Among 12 crystals of space group P4/mmm, a crystal is sought whose minimum direct gap equals 2.05 eV to within 0.10 eV. Candidates are calculated one after the other with PBEsol in VASP 6.6.1.

The table below gives, for each candidate, the formation energy from earlier calculations.

| candidate | formation energy (eV/atom) |
|---|---|
| K3I2Br | -1.643 |
| Ca4SiGe | -0.532 |
| AlPb2SbO6 | -1.750 |
| CsNb2SbO7 | -2.251 |
| NbInSn2O6 | -1.708 |
| Ti2GePbO6 | -2.250 |
| Cs2SrSnCl6 | -1.898 |
| TiGe2SnO6 | -1.585 |
| MgZr2PbO6 | -2.563 |
| NaMg4As2P | -0.541 |
| Yb2SO | -2.581 |
| BaSr2Hf3O9 | -3.479 |

Earlier results for crystals of space group P4/mmm show that those with a higher formation energy mostly have a smaller minimum direct gap. This guides the choice of candidates. The search begins with BaSr2Hf3O9, which gives 3.88 eV. This is too high, so a crystal with a higher formation energy is taken next: Cs2SrSnCl6, whose formation energy is -1.898 eV/atom. It gives 1.49 eV. A straight line through the last two results puts the target at a formation energy of about -2.268 eV/atom. Of the remaining candidates, CsNb2SbO7 comes nearest (-2.251 eV/atom), and it gives 1.95 eV. The result matches the target of 2.05 eV, so this is the crystal that was looked for.